Target volume per atom for SiC (P6_3mc): search over biaxial strain in the (11-20) plane

At which biaxial strain in the (11-20) plane does the volume per atom of SiC (P6_3mc) reach 10.27 Å³, within 0.04 Å³? Calculations with PET-OMat-S in UPET answer this. Each run must use one of the following settings: -2.4, -1.2, 0, +1.2 and +2.4 %.

At +1.2 %, the first calculation gives 10.70 Å³.

The current value is too high. Since stretching a crystal usually gives it more volume, the next run uses -1.2 %, which gives 10.28 Å³. This meets the target 10.27 Å³ within the tolerance. The search ends here, after two runs.